Using UPET with PET-MAD-S 1.6, we search for the biaxial strain in the (001) plane giving ZnCu2 (I4/mmm) a density of 8.71 g/cm³, within 0.01 g/cm³. Only the settings -1, 0, +1 and +2 % are available for runs.

Starting at −1 %, the calculation yields 8.83 g/cm³.

So far the result is too high. Given that stretching a crystal usually lowers its density, +1 % is the natural next step, and it gives 8.77 g/cm³.

That moved toward the target without reaching it. Further on, +2 % gives 8.71 g/cm³.

This lies within the tolerance of the target, so the search ends after three runs.